### Finding the biaxial strain in the (100) plane that gives WSi2 (I4/mmm) the wanted mean nearest-neighbour distance

The aim here is to find the biaxial strain in the (100) plane at which WSi2 (I4/mmm) has a mean nearest-neighbour distance of 2.592 Å, within 0.003 Å. The calculations use PBE in CP2K 2026.2. Keep in mind that results exist only at -2.25, -1.5, -0.75 and 0 %.

The first run, at 0 %, gives 2.608 Å. So far the result is too high. We know that stretching a crystal usually moves its atoms apart, so the search moves to -0.75 %. That run gives 2.592 Å. That result is within the tolerance, which ends the search.